Sheets that contain gallium screened for a given band gap

Calculations with PBEsol+D3 in SIESTA were run one candidate at a time to find which of 11 sheets that contain gallium had a band gap of 1.97 eV, within 0.06 eV. Before the search began, we collected the mean nearest-neighbour distance of each candidate from earlier calculations, as shown in the table.

```
candidate                           form  mean nearest-neighbour distance (Å)
AlGa10InTe10Se2             single layer                               2.5460
AlGa5Te5Se                  single layer                               2.5290
Ga5InTe5Se                  single layer                               2.5654
Ga2TeSe                         3 layers                               2.4996
GaSe                        single layer                               2.4482
Ga2SeS            turned 180°, S over Ga                               2.4032
GaInS2                      single layer                               2.4392
Ga4SeS3                         2 layers                               2.3613
GaTe                            2 layers                               2.5495
GaS                         single layer                               2.3402
GaInTe2          turned 180°, Te over In                               2.6798
```

We used a trend seen in earlier results for sheets that contain gallium: a larger mean nearest-neighbour distance mostly went with a smaller band gap. GaInTe2 was taken first, and its band gap came out at 0.84 eV. With the result too low, we chose Ga2TeSe, whose mean nearest-neighbour distance of 2.4996 Å was smaller. Its calculation gave 0.58 eV. With Ga2TeSe, the result moved away from the target although the rule of thumb suggested otherwise, so the mean nearest-neighbour distance was not the only factor at work. The search continued. Because the last result was too low, GaS, with a smaller mean nearest-neighbour distance of 2.3402 Å, was calculated next and gave 2.58 eV. A straight line through the last two results put the target at a mean nearest-neighbour distance of about 2.3888 Å. Of the candidates left, Ga2SeS came nearest, at 2.4032 Å, and it gave 1.76 eV. Drawing a straight line through the last two results gave a mean nearest-neighbour distance of about 2.3871 Å for the target. We chose Ga4SeS3, whose mean nearest-neighbour distance of 2.3613 Å was nearest among those left, and obtained 1.96 eV. This was the crystal we had been looking for, and the search ended there.